At which biaxial strain in the (001) plane does the density of BaSiO3 (Amm2) reach 5.24 g/cm³, within 0.01 g/cm³? Calculations with PBEsol in VASP can answer this. Runs were possible at a fixed set of settings only. These were -2, -1, 0, +1 and +2 %.

A first calculation at 0 % gives 5.39 g/cm³.
The search tries +2 % next and gets 5.24 g/cm³. The reason for this choice is simple. The value was too high, and stretching a crystal usually lowers its density.
That meets the target of 5.24 g/cm³, so the search is over.